### Finding the biaxial strain in the (001) plane that gives ZnTe (zinc blende) a chosen minimum direct gap

At which biaxial strain in the (001) plane does the minimum direct gap of ZnTe (zinc blende) come to 1.87 eV? The tolerance is 0.01 eV. To answer this, I ran G0W0@PBE calculations in VASP 6.6.1. A relaxation with PBE was done first. The calculations here use the resulting structures. The set of possible settings is -0.75, 0, +0.75 and +1.5 %, and no others can be run.

I started at 0 %. This gives 1.95 eV. This is too high. One result is not enough to tell which way to change the setting. I therefore tried +1.5 %, which gives 1.79 eV. Following a straight line through the last two points, the target lies near +0.75 %. The next run is therefore at +0.75 %. It gives 1.87 eV. This value is close enough to 1.87 eV. No further runs are needed.